The target is a band gap of 2.09 eV, within 0.10 eV. The candidates are 12 crystals of space group R-3. Each is calculated in turn with WC in SIESTA. Before these calculations, the structures had been relaxed with PBEsol.

We already know the mean atomic mass of every candidate. The table lists these values.

| candidate | mean atomic mass (u) |
|---|---|
| LiNbS3 | 39.21 |
| TiZnO3 | 32.25 |
| Al3GaO6 | 24.67 |
| LiVF3 | 22.98 |
| BaMo6S8 | 64.63 |
| ZrCuO3 | 40.55 |
| Si | 28.09 |
| ZrMnO3 | 38.83 |
| Li16Ta2N8O | 22.26 |
| TaAl10Co | 42.48 |
| Li16Ta2As8O | 40.31 |
| Li16Ta2P8O | 27.29 |

For crystals of space group R-3, mean atomic masses and band gaps mostly move in opposite directions in earlier results. So a higher mean atomic mass points to a smaller band gap. The choice follows this rule.

1. We start with Al3GaO6. The result is 4.79 eV.
2. The value is too high. We choose TaAl10Co, whose mean atomic mass is higher, at 42.48 u. It returns 0.00 eV.
3. The last two results define a straight line. It reaches the target at a mean atomic mass of roughly 34.71 u. The nearest candidate left is TiZnO3, at 32.25 u, which gives 3.09 eV.
4. The linear estimate from the last two results is a mean atomic mass of about 35.56 u. The closest remaining candidate is ZrMnO3, with 38.83 u. Its result is 2.00 eV.

This crystal meets the target of 2.09 eV. The search stops here.